## Selecting a crystal from the crystals that contain mercury by its formation energy

We sought which of 11 crystals that contain mercury has a formation energy of -0.0618 eV/atom, within 0.0100 eV/atom, calculating the formation energy one candidate at a time with SOGGA in VASP. From earlier calculations, the volume per atom is available for all candidates. These values are listed below.

<table>
<tr><th>candidate</th><th>structure</th><th>volume per atom (Å³)</th></tr>
<tr><td>LiCuHgPbTe4</td><td>I-4</td><td>31.1</td></tr>
<tr><td>Cu2HgSnSe4</td><td>I-42m</td><td>23.9</td></tr>
<tr><td>Cu2HgSiS4</td><td>Pmn2_1</td><td>18.6</td></tr>
<tr><td>Cu2HgSnS4</td><td>I-42m</td><td>20.6</td></tr>
<tr><td>CdCu4HgSn2Te8</td><td>Amm2</td><td>29.1</td></tr>
<tr><td>Cu2HgSnSeS3</td><td>Cm</td><td>21.4</td></tr>
<tr><td>BeHg2PbTe4</td><td>R3m</td><td>33.1</td></tr>
<tr><td>Cu2HgSiTe4</td><td>Pmn2_1</td><td>27.0</td></tr>
<tr><td>CdHgO2</td><td>P4/nmm</td><td>13.5</td></tr>
<tr><td>Cu2HgPbTe4</td><td>I-42m</td><td>29.9</td></tr>
<tr><td>Hg2SeS</td><td>Cm</td><td>26.9</td></tr>
</table>

For crystals that contain mercury, earlier results indicate that the formation energy is mostly higher where the volume per atom is larger. We use this to guide the choice.

We began with Cu2HgSnSeS3, whose formation energy comes out as -0.2948 eV/atom. Being too low, this led us to a candidate with a larger volume per atom, namely CdCu4HgSn2Te8 (29.1 Å³), for which the calculation gives -0.1116 eV/atom. A linear estimate from the last two results places the target near a volume per atom of 31.2 Å³. The closest remaining candidate is LiCuHgPbTe4, with 31.1 Å³. It gives -0.1810 eV/atom. The result for LiCuHgPbTe4 runs counter to the rule of thumb and lies further from the target, so the volume per atom does not settle the matter by itself. With the result below the target, we turned to BeHg2PbTe4, whose volume per atom of 33.1 Å³ is larger, and found -0.0597 eV/atom. Since this lies within the tolerance, this crystal is the one that was looked for, and four runs were needed in all.